Which of 10 films that contain tin comes to an electron affinity of 3.048 eV, within 0.050 eV, is found by calculating the candidates one after another with PBEsol in SIESTA. The crystal structures used here had been relaxed beforehand with a different method, r2SCAN. For each of the candidates, the band gap is known from previous calculations:

\begin{tabular}{lrrr}
\hline
candidate & crystal structure & film & band gap (eV) \\
\hline
Si2Ge3Sn(100) & Pmn2\_1 & 4.0 Å, H-capped & 2.1 \\
SrAlSnH(11-20) & P3m1 & 8.9 Å & 0.4 \\
Ge3Sn(11-20) & R3m & 4.2 Å, H-capped & 1.8 \\
SnC(110) & zinc blende & 5.3 Å, H-capped & 2.3 \\
NaSnP(11-20) & P6\_3mc & 5.9 Å & 1.0 \\
GeSn(10-10) & wurtzite & 11.2 Å, H-capped & 0.4 \\
SrSnS2(010) & P2\_1/c & 17.5 Å & 1.5 \\
Sn3TeSeS(11-20) & P3m1 & 4.2 Å & 1.1 \\
BaSnS2(010) & P2\_1/c & 12.1 Å & 1.9 \\
WSnO4(110) & I4\_1md & 4.8 Å & 3.4 \\
\hline
\end{tabular}

The choice of candidates is guided by what earlier results show for films that contain tin: a larger band gap usually comes with a smaller electron affinity.

For Si2Ge3Sn(100), tried first, the electron affinity is 2.826 eV. The result is below the target. Turning to a crystal with a smaller band gap, we pick Ge3Sn(11-20) (1.8 eV) and get 3.024 eV. That result lies within the tolerance, which makes this crystal the one being sought. The search ends after two runs.